**Crystals that contain bismuth: selection by minimum direct gap**

Among 14 crystals that contain bismuth, one is sought whose minimum direct gap lies within 0.100 eV of 3.647 eV. The minimum direct gap is obtained candidate by candidate from r2SCAN+D3(BJ) calculations in GPAW.

The candidates and their known mean atomic masses are listed here.

```json
[
  {"candidate": "Bi3SbTe6", "structure": "Pm", "mean atomic mass (u)": 151.43},
  {"candidate": "SrBiS2F", "structure": "P4/nmm", "mean atomic mass (u)": 75.94},
  {"candidate": "AgBiPCl", "structure": "R3m", "mean atomic mass (u)": 95.82},
  {"candidate": "Ge3Bi2O9", "structure": "P6_3/m", "mean atomic mass (u)": 55.70},
  {"candidate": "NaBiF4", "structure": "R-3m", "mean atomic mass (u)": 51.33},
  {"candidate": "Bi2Se2ICl", "structure": "Pmn2_1", "mean atomic mass (u)": 123.04},
  {"candidate": "LiBiSCl2", "structure": "Cmcm", "mean atomic mass (u)": 63.78},
  {"candidate": "In5BiTe9", "structure": "Cm", "mean atomic mass (u)": 128.77},
  {"candidate": "BiSeI", "structure": "Pnma", "mean atomic mass (u)": 138.28},
  {"candidate": "BiSb3Te5Se", "structure": "R3m", "mean atomic mass (u)": 129.12},
  {"candidate": "BiSBr", "structure": "Pnma", "mean atomic mass (u)": 106.98},
  {"candidate": "BiSbTe3", "structure": "P3m1", "mean atomic mass (u)": 142.71},
  {"candidate": "BiSbTe3", "structure": "Cm", "mean atomic mass (u)": 142.71},
  {"candidate": "SnBiPS6", "structure": "R3", "mean atomic mass (u)": 61.22}
]
```

For crystals that contain bismuth, earlier calculations indicate that the minimum direct gap is mostly smaller where the mean atomic mass is higher. The selection of candidates follows this trend.

1. The first calculation, for BiSbTe3 (P3m1), yields 0.411 eV.
2. The value lies below the target, so Ge3Bi2O9, whose mean atomic mass of 55.70 u is lower, is calculated next, giving 3.639 eV.

That result is within the tolerance, and this crystal is therefore the one sought.